The strain along [0001] under uniaxial stress giving a minimum direct gap of 3.03 eV ± 0.01 eV for Li2NbAsO6 (R3) is sought. Runs are made with PBEsol in VASP 6.6.1. Only the settings -1.5, 0, +1.5 and +3 % are available for calculation.

Run 1, at 0 %: 3.00 eV. This is too low. The direction is not known from one run, so a second run is made at +3 %. It gives 2.94 eV. A straight line through the last two runs reaches the target at about -1.5 %. The nearest available setting, -1.5 %, gives 3.03 eV. At -1.5 %, 3.03 eV lies within the tolerance. The search ends after three runs.

The runs described above are tabulated below in order of execution.

| strain (%) | minimum direct gap (eV) |
|---|---|
| 0 | 3.00 |
| 3 | 2.94 |
| -1.5 | 3.03 |